Which crystal has an ionisation energy of 5.128 eV, within 0.100 eV? There are 8 films that contain silicon to choose from. We calculate the ionisation energy for one at a time, with PBE+D3(BJ) in CP2K.

Each candidate's band gap is known from earlier calculations and is shown in the table.

```
candidate       crystal structure             film  band gap (eV)
CdSiAs2(11-20)                R3m            8.2 Å            0.3
Ga2SiGeO7(010)                 Cm            4.1 Å            0.7
Si2GeC(11-20)                 R3m            3.5 Å            0.8
In2Si2O7(110)                C2/m           15.4 Å            2.1
SiC(110)              zinc blende  9.3 Å, H-capped            2.2
SiO2(0001)                 P3_221            9.1 Å            3.9
Si3N4(0001)                P6_3/m            5.9 Å            2.5
SiGeC(010)                   Imm2            3.4 Å            0.2
```

To choose, we look at earlier results for films that contain silicon. There, a higher ionisation energy mostly goes with a larger band gap.

1. We start with SiGeC(010). The result is 3.856 eV.
2. The value is below the target. The next candidate should have a larger band gap. We take Si2GeC(11-20), whose band gap is 0.8 eV. The result is 4.886 eV.
3. This is too low. So we pick a crystal with a larger band gap: SiC(110), with 2.2 eV. It gives 5.106 eV.

The search ends here, since this crystal is the one we looked for.